The task is to find, among 11 crystals of space group I4/mmm, one whose Debye temperature is 280.08 K within 20.00 K. Candidates are calculated one by one with PBEsol, using VASP.

For every candidate the volume per atom is already known from earlier calculations. The table below collects these values.

\begin{tabular}{lr}
\hline
candidate & volume per atom (Å³) \\
\hline
Cs2SnBr4Cl2 & 33.818 \\
Ti2VC3 & 9.488 \\
K2MgH4 & 15.257 \\
K2NiO2 & 19.395 \\
Ca4Bi2O & 25.804 \\
InNi2Cu & 12.773 \\
CoNiPt2 & 12.880 \\
CaFe2As2 & 15.798 \\
Ag3BrCl2 & 21.114 \\
LaCo2Si2 & 15.566 \\
ZrHf2C3 & 12.385 \\
\hline
\end{tabular}

For crystals of space group I4/mmm, earlier results link a larger volume per atom to a lower Debye temperature in most cases. The choice of the next candidate follows this rule.

1. We begin with Ti2VC3, which gives 960.65 K.
2. Since the value exceeds the target, the search moves to Cs2SnBr4Cl2, whose volume per atom of 33.818 Å³ is larger. Its result is 123.24 K.
3. Below the target as it is, this result calls for a crystal with a smaller volume per atom. The choice falls on Ca4Bi2O, with 25.804 Å³, which gives 267.95 K.

Here the target of 280.08 K is met, and the crystal in question has been found after three runs.